The task is to find, among 13 crystals that contain nitrogen, one with a density of 4.33 g/cm³, within 0.20 g/cm³. Candidates are calculated one by one with WC in GPAW 26.7.0.

For guidance, here is the known mean atomic mass of each candidate:

```
candidate	mean atomic mass (u)
Nb2CN (P-6m2)	53
ScAlN2 (R-3m)	25
Ta2WCN2 (P-6m2)	98
InSiCN (P3m1)	42
YSc2N3 (P-3m1)	37
SiN2 (Pa-3)	19
Al2Ga3InN6 (P-4m2)	38
LiZnN (half-Heusler)	29
Y2AlInN4 (Pmm2)	47
YSc2N3 (Immm)	37
ZnAgN (half-Heusler)	62
Al3InN4 (Pmmm)	31
YAlN2 (R-3m)	36
```

Earlier work on crystals that contain nitrogen links mean atomic mass to density. A higher mean atomic mass mostly comes with a higher density. The choice of candidates follows this.

The first candidate is InSiCN. Its density comes out at 5.59 g/cm³.

Too high. Next comes Al3InN4, whose mean atomic mass is lower at 31 u. Its result is 5.49 g/cm³.

The result is above the target, so we pick a crystal with a lower mean atomic mass. This is ScAlN2, with 25 u. It yields 4.25 g/cm³.

This crystal is the one we were looking for. The search ends after three runs.